Looking through crystals of space group I-4 for the right volume per atom

Here the task was to find, among 10 crystals of space group I-4, a crystal with a volume per atom of 7.6 Å³ (tolerance 0.8 Å³). We worked through them one by one with PBE calculations in VASP.

For every candidate the mean atomic mass was on hand from the start, listed in the table below.

| candidate | mean atomic mass (u) |
|---|---|
| Cr2PdB | 55.3 |
| CrFe2P | 48.7 |
| CsLiWO4 | 55.4 |
| GaInCu2Te4 | 102.8 |
| Ga2CuAgSe4 | 78.3 |
| Au2GePbSe4 | 123.7 |
| Al5AsP4 | 33.4 |
| NaLiB2O4 | 14.4 |
| KLaZrHfO6 | 54.4 |
| AlCuSi2N4 | 25.3 |

We relied on a trend from earlier results for crystals of space group I-4: a higher mean atomic mass mostly came with a larger volume per atom.

1. The search began with Ga2CuAgSe4, at 24.2 Å³.
2. With the result above the target, we chose NaLiB2O4, which had a lower mean atomic mass at 14.4 u, and got 8.1 Å³.

So this crystal was the one, and the search ended.